The aim is to find the pressure that brings the band gap of MgGeN2 (P3m1) to 1.65 eV within 0.02 eV, using G0W0@PBE calculations performed in VASP. Geometries were taken from a prior relaxation with PBEsol. The available runs are restricted to the settings 0, 2, 4, 6 and 8 GPa.

At 8 GPa, the first run yields 1.72 eV.

Because the initial run was made at the extreme setting and its value was too high, the search could continue in one direction only. At 6 GPa the value is 1.64 eV.

With this result the target of 1.65 eV is met within the tolerance, and the search ends.

From interpolation between the runs, exactly 1.65 eV corresponds to a setting of about 6.25 GPa.